Which share of Y replaced by Sc puts the lattice parameter b of Y3AlGaIn3N8 (Cm) at 3.244 Å, within 0.006 Å? Calculations with PET-OMAD-S in UPET settle it. Runs are only available at 0, 33.3, 66.7 and 100 %.

First run at 0 %, result 3.279 Å. The value from the first run, at the edge of the available settings, is too high. That leaves one direction only, and 66.7 % gives 3.205 Å. The last two runs, joined by a straight line, put the target near 32 %. The closest available, 33.3 %, gives 3.245 Å. This is within the tolerance, and the search is done.

The table lists every run from above in the order it was made.

```
share replaced (%)  b (Å)
0                   3.279
66.7                3.205
33.3                3.245
```